For Ta3VS10 (Pmm2), the pressure is adjusted until the change in volume per atom comes to -2.88 %, within 0.20 %. The change in volume per atom is calculated with MACE-MPA-0 in MACE. Runs are available only at 1, 2, 3 and 4 GPa.

Starting at 4 GPa, the calculation gives -5.38 %.
The starting setting was the most extreme one available. Its value fell short of the target. Settings on the far side do not exist, so the search moved the other way. With 2 GPa, the value is -2.93 %.
The target of -2.88 % is reached within the tolerance. The search ends here after two runs.